The search concerns Nb (bcc) and asks which shear strain ε_xy brings its shortest interatomic distance to 2.857 Å, within 0.002 Å. The answer is obtained from PBE calculations in the unnamed plane-wave code. Calculations are available only at 0, +0.29, +0.57, +0.86, +1.14, +1.43, +1.71 and +2 %.

Initially, a run is made at +1.14 %. It returns 2.846 Å. Since the result falls short of the target and the direction of the dependence is not yet known, a further run follows at 0 %. The result there is 2.868 Å. The last two results, joined by a straight line, point to about +0.57 %. The nearest available setting is used, at +0.57 %, and gives 2.857 Å. This satisfies the tolerance. The search therefore ends, having required three runs in total.